Finding the pressure that gave CuBSe2 (I-42d) a set density

The question was at which pressure the density of CuBSe2 (I-42d) came to 6.004 g/cm³, within 0.030 g/cm³. This was answered by HSE06 calculations in VASP 6.6.1. We could run the calculations at 0, 3, 6 and 12 GPa, and at no other settings.

A first calculation at 0 GPa gave 5.688 g/cm³.

Result too low. Because pressure raises the density, the search moved to 6 GPa, which returned 6.015 g/cm³.

This result was close enough to the target of 6.004 g/cm³, within the tolerance, and the search was finished.

Between the runs, interpolation gave about 5.80 GPa as the setting for exactly 6.004 g/cm³.